To locate the pressure giving a lattice parameter a of 2.900 Å (within 0.004 Å) for CrN (I4/mmm), a series of PBE calculations was run in Quantum ESPRESSO 7.5. The grid of settings comprised 0, 2.5, 5 and 10 GPa only.

The first run, at 10 GPa, gave 2.893 Å. The run so far had given a value that was too low. The next setting, 2.5 GPa, was taken on the side indicated because pressure usually shortens the lattice parameters. It yielded 2.921 Å. Since the results at 2.5 GPa and 10 GPa bracketed the target, 5 GPa was chosen next and gave 2.911 Å. Between 5 GPa and 10 GPa, two adjacent settings, the results enclosed the target of 2.900 Å, but neither came within the tolerance. The closer of the two was 10 GPa, which gave 2.893 Å. By linear interpolation, the target would be reached at about 8.1 GPa.